# Finding the share of Ge replaced by Sn that gives SiGe (Pmma) the wanted lattice parameter c

Using GFN1-xTB in tblite 0.8.0, we look for the share of Ge replaced by Sn at which the lattice parameter c of SiGe (Pmma) equals 5.694 Å to within 0.009 Å. Keep in mind that calculations are available only at 0, 25, 50, 75 and 100 %, so the answer has to be one of these settings.

A first run at 75 % gives 5.879 Å.

Since the result lies above the target and a single run shows no trend, we add a run at 25 %. It gives 5.711 Å.

Continuing in the same direction to 0 %, we find 5.668 Å.

Neither 0 % nor 25 % gives a result within the tolerance, although the target of 5.694 Å lies between them and they are adjacent settings. The closest result is the one for 25 %, namely 5.711 Å. A straight-line estimate between the two places the target at about 15 %.